This memo reports a search among 12 crystals that contain hydrogen for one with a volume per atom of 27.95 Å³, to within 0.50 Å³. Candidates are calculated one after another with PW91 using GPAW 26.7.0. Listed below is the mean atomic mass of each candidate, known in advance.

| candidate | structure | mean atomic mass (u) |
|---|---|---|
| AlH3 | R-3c | 7.5 |
| CsH | CsCl type | 67.0 |
| Na4HF3 | Pm-3m | 18.7 |
| NaH | rock salt | 12.0 |
| CsCdH3 | cubic perovskite | 49.7 |
| Sr2H2BrCl | P4mm | 48.8 |
| LaH2F | P6/mmm | 40.0 |
| AlTlH4 | I4/mcm | 39.2 |
| Na4H3F | Pm-3m | 14.2 |
| Mg2OsH6 | Fm-3m | 27.2 |
| Na2HF | P4/mmm | 16.5 |
| LaH2 | fluorite | 47.0 |

Within crystals that contain hydrogen, the mean atomic mass and the volume per atom have tended to rise together: those with a higher mean atomic mass mostly have a larger volume per atom. This informs the choice.

1. First up is NaH, at 14.06 Å³.
2. Next, CsH, picked for its higher mean atomic mass of 67.0 u because the last value was too low. It returns 28.13 Å³.

This is the crystal the search was looking for, so it ends here.